# A search among crystals of space group Cm for a crystal with a given longitudinal speed of sound

The longitudinal speed of sound of 11 crystals of space group Cm is to be calculated with GFN1-xTB in tblite 0.8.0, one candidate at a time, until one meets 5.57 km/s within 0.10 km/s.

The mean atomic mass is already known for every candidate and is listed in the table below.

| candidate | mean atomic mass (u) |
|---|---|
| Si4PbC5 | 38 |
| Si4Ge5Sn2C | 60 |
| Al5InAs2P4 | 44 |
| SiGe8Sn | 73 |
| Ga4InAs2P3 | 64 |
| AlInP2 | 51 |
| Si4Ge5Sn | 59 |
| B5P4N | 19 |
| Al3Ga4As7 | 63 |
| Si5Ge4PbC2 | 55 |
| AlGa6As5P2 | 63 |

For crystals of space group Cm, earlier results indicate that the longitudinal speed of sound is mostly lower where the mean atomic mass is higher, and the search made use of this. The search starts with B5P4N, for which the longitudinal speed of sound is 11.14 km/s. Since the result lies above the target, we turn to a crystal with a higher mean atomic mass, namely Al3Ga4As7 (63 u), which yields 4.67 km/s. The value falls short of the target, so the next candidate has a lower mean atomic mass. This is Si4Ge5Sn, with 59 u, and it gives 5.44 km/s. With the result too low, the search moves to Si5Ge4PbC2, whose mean atomic mass of 55 u is lower, and obtains 5.64 km/s. This is the crystal that was sought, and the search ends here.